## Search over share of Cd replaced by Zn for a target lattice parameter a of MgCdTe2 (R3m)

To find out which share of Cd replaced by Zn brought the lattice parameter a of MgCdTe2 (R3m) to 4.4358 Å (within 0.0080 Å), I did a series of calculations in CP2K 2026.2 with PBE+D4. Runs were possible at 0, 25, 75 and 100 % and at no other settings.

At 0 %, the first result was 4.5941 Å.

The result from the first run, made at an end setting, was too high. Because no setting existed past that end, the search could only continue in one direction, and 75 % gave 4.4780 Å.

The last step had gone the right way but not far enough, so the next run was at 100 %, further on. It gave 4.4339 Å.

That was within the tolerance of the target, so the search stopped there.

For exactly 4.4358 Å, interpolating between the runs gave a setting of about 98.9 %.

Here are all the runs described above, in the order I ran them:

| share replaced (%) | a (Å) |
|---|---|
| 0 | 4.5941 |
| 75 | 4.4780 |
| 100 | 4.4339 |